Which of 8 crystals of space group R3m that contain phosphorus has a minimum optical phonon frequency of 61 cm⁻¹, within 1 cm⁻¹? Minimum optical phonon frequency is calculated for one candidate at a time with PET-OMAD-S in UPET. Values of the volume per atom, known from earlier calculations, are:

```json
[
  {"candidate": "Al4AsP3", "volume per atom (Å³)": 21.041},
  {"candidate": "Ga2In3As3P2", "volume per atom (Å³)": 24.910},
  {"candidate": "GaAlP2", "volume per atom (Å³)": 20.292},
  {"candidate": "Al4SbP3", "volume per atom (Å³)": 22.326},
  {"candidate": "Al4GaP5", "volume per atom (Å³)": 20.397},
  {"candidate": "Al3In2As2P3", "volume per atom (Å³)": 23.346},
  {"candidate": "InCdPS", "volume per atom (Å³)": 25.126},
  {"candidate": "Ga2In2Sb3P", "volume per atom (Å³)": 29.117}
]
```

The choice of the next candidate follows a trend seen in earlier results for crystals of space group R3m that contain phosphorus: a larger volume per atom mostly comes with a lower minimum optical phonon frequency.

The search starts with InCdPS, which gives 47 cm⁻¹. Too low. Next candidate with a smaller volume per atom: Al4SbP3 (22.326 Å³), result 52 cm⁻¹. The value is too low. Al4GaP5, whose volume per atom is smaller at 20.397 Å³, is calculated next and gives 61 cm⁻¹. The result matches 61 cm⁻¹, so this crystal is the one sought. The search ends after three runs.